# A search over the biaxial strain in the (0001) plane for a target maximum atomic spin moment of VCrS4 (P-6m2)

The task is to find the biaxial strain in the (0001) plane that brings the maximum atomic spin moment of VCrS4 (P-6m2) to 0.57 μB, within 0.01 μB. Each run is a calculation with rev-vdW-DF2 in VASP. Each structure had first been relaxed with a different method, PBE+D3(BJ). Calculations are available only at the following settings: -1.5, -0.75, 0, +0.75 and +1.5 %.

The search starts at 0 %, which gives 0.47 μB.

The value is below the target. The direction to move is not yet known, so we try +1.5 %. The result is 0.57 μB.

This lies within the tolerance of the target, so the search ends.